A crystal with a target band gap among crystals that contain hafnium

Among 12 crystals that contain hafnium, a crystal with a band gap of 3.155 eV is sought, with a tolerance of 0.200 eV. Each candidate is calculated in turn, using LAK in VASP. Structural relaxation preceded these calculations and was done with PBE. The mean atomic mass of each candidate is already known and listed below.

```
candidate           mean atomic mass (u)
HfNbSn2O8 (P-4m2)                     53
Zr2HfTaN4 (P4mm)                      75
Ba2SrHf3O9 (Cmmm)                     69
BaHfAl2O6 (P4/mmm)                    47
SrCaHf2O6 (P4/mmm)                    58
HfNbC2 (P-6m2)                        74
Hf4WN5 (I4/mmm)                       97
HfPbSO2 (P4/mmm)                      90
ZrHf5N6 (P-3m1)                       89
HfSi (NiAs type)                     103
BaSrHf2O6 (P4/mmm)                    68
Sr2HfO4 (I4/mmm)                      60
```

Among crystals that contain hafnium, a higher mean atomic mass mostly goes with a smaller band gap, as earlier results show. The search uses this to choose the next candidate. Sr2HfO4 is calculated first. The result is 4.449 eV. Since the result lies above the target, a crystal with a higher mean atomic mass is taken next: Ba2SrHf3O9, at 69 u, which gives 4.345 eV. The result is above the target. The next candidate, Zr2HfTaN4, has a higher mean atomic mass of 75 u and gives 0.000 eV. A result that is too low calls for a lower mean atomic mass. The candidate HfNbC2 has 74 u. It yields 0.000 eV. The four runs did not yield a crystal that meets the target of 3.155 eV. On the basis of the results and the search rule, such a crystal would have a mean atomic mass between 69 u and 74 u. There is no remaining candidate in that range. The closest value obtained was 4.345 eV, for Ba2SrHf3O9.